Our target is a volume per atom of 32.345 Å³ for Pb5Te3SeS (I4mm), with a tolerance of 0.050 Å³. The setting we vary is the strain along [001] under uniaxial stress, and each run uses PET-MAD-S 1.6 in UPET. Only the settings -1.6, -0.8, 0, +0.8 and +1.6 % can be used for runs.

The search begins with a run at 0 %, which gives 32.479 Å³. So far the result is too high, and stretching a crystal usually gives it more volume. The search therefore moves to -1.6 %, on the side that corrects this, and obtains 32.024 Å³. Drawing a straight line through the last two results, we expect the target near -0.47 %. We run the closest available setting, -0.8 %, and get 32.245 Å³. The search ends without a setting inside the tolerance. The target of 32.345 Å³ falls between the results of -0.8 % and 0 %, two neighbouring settings, but neither lands close enough. The better of them is -0.8 %, at 32.245 Å³. Linear interpolation between the two results gives about -0.46 % for the target.